The task is to find, among 12 crystals of space group Pmm2 that contain gold, a crystal whose density of states near the Fermi level is 0.90 states/eV per atom, to within 0.03 states/eV per atom. Each candidate is calculated in turn with PBE in FLEUR. Before these calculations, the structures had been relaxed with another method, PBEsol. The mean atomic mass is already known for every candidate and is listed in the table below.

```
candidate   mean atomic mass (u)
AgAu2Sn                    155.1
FeCoAu                     103.9
Ni3Au3Sn2                  125.6
FeCo2Ni4Au                  75.7
AlCd3Au3As                 128.8
Co3Au3Sn2                  125.6
BaCaAu2Si2                 104.6
CuAuPdSn                   121.4
InAgAu2                    154.2
Ag3Au3Bi2                  166.6
Ag3Au3Sn2                  144.0
Cu3Au3Sn2                  127.4
```

In earlier results for crystals of space group Pmm2 that contain gold, the mean atomic mass and the density of states near the Fermi level have mostly moved in opposite directions, so that a higher mean atomic mass usually means a lower density of states near the Fermi level. We follow this pattern when choosing the next candidate. The first candidate is CuAuPdSn, with a density of states near the Fermi level of 0.38 states/eV per atom. As the value falls short of the target, a crystal with a lower mean atomic mass is chosen next. This is FeCo2Ni4Au, at 75.7 u, and the result is 0.99 states/eV per atom. Too high. FeCoAu, with a higher mean atomic mass of 103.9 u, comes next. It yields 0.90 states/eV per atom. This crystal therefore meets the target, and the search stops after three runs.